Tuning the density of GaIn3Se4 (I-42m) by strain along [001] under uniaxial stress

We look for the strain along [001] under uniaxial stress that brings the density of GaIn3Se4 (I-42m) to 5.822 g/cm³, to within 0.004 g/cm³, with PBEsol calculations run in SIESTA. Only -1.5, -0.75, 0, +0.75 and +1.5 % are available as settings for the runs.

The first run, at 0 %, gives 5.801 g/cm³. The value so far is too low. Since stretching a crystal usually lowers its density, the next setting is -1.5 %, which gives 5.841 g/cm³. A straight line through the last two results points to roughly -0.79 %. We take -0.75 %, the nearest setting available, and get 5.821 g/cm³. The result is close enough to 5.822 g/cm³, and the search ends here.